## A target exciton binding energy among crystals of four elements

Which of 8 crystals of four elements has an exciton binding energy of 1.68 eV, within 0.04 eV? We calculate the exciton binding energy with HSE06+BSE in VASP, one candidate after another. We use crystal structures that were relaxed beforehand with HSE06+D3.

The following table shows the energy of the first bright exciton of each candidate, taken from earlier calculations.

```
candidate  structure  first bright exciton (eV)
TeH4CN2       P2_1/c                       3.13
GeH9C3Cl      P2_1/m                       4.90
AsPN2F4           Cm                       4.42
H4CN2O       P-42_1m                       5.43
H4SeCN2     P2_12_12                       3.54
H4CN2O        P2_1/c                       4.78
H4CSN2       P-42_1m                       4.09
PbH9C3Cl      P2_1/m                       4.09
```

The choice follows a trend from earlier results for crystals of four elements: where the energy of the first bright exciton is higher, the exciton binding energy is mostly larger as well.

Our first calculation, for H4CSN2, gives an exciton binding energy of 2.47 eV. The value exceeds the target, so we move to TeH4CN2, whose energy of the first bright exciton of 3.13 eV is lower. It gives 1.50 eV. The last two results, joined by a straight line, point to an energy of the first bright exciton of about 3.31 eV. Among the candidates left, H4SeCN2 with 3.54 eV is nearest, and its result is 1.82 eV. After three runs, the search ends without a match. The results so far and the rule that guides the search place the wanted crystal at an energy of the first bright exciton between 3.13 eV and 3.54 eV, yet none of the untried candidates falls in this range. The closest result is that of H4SeCN2, at 1.82 eV.